At which pressure does Al (fcc) have a longitudinal speed of sound of 7.2 km/s? A deviation of up to 0.1 km/s is accepted. The search uses PBEsol calculations run in Quantum ESPRESSO. Calculations can be performed at 0, 3, 6 and 12 GPa and at no other setting.

Run 1: 12 GPa. Result: 8.2 km/s. The first run used a setting at one end of the range. Its result was too high. Only settings on one side now remain. The next run uses 6 GPa. It gives 7.6 km/s. By a straight line through the last two points, the target lies near 2.0 GPa. 3 GPa is the nearest setting available. It yields 7.2 km/s. This value is within the tolerance around the target of 7.2 km/s. The search is complete after three runs.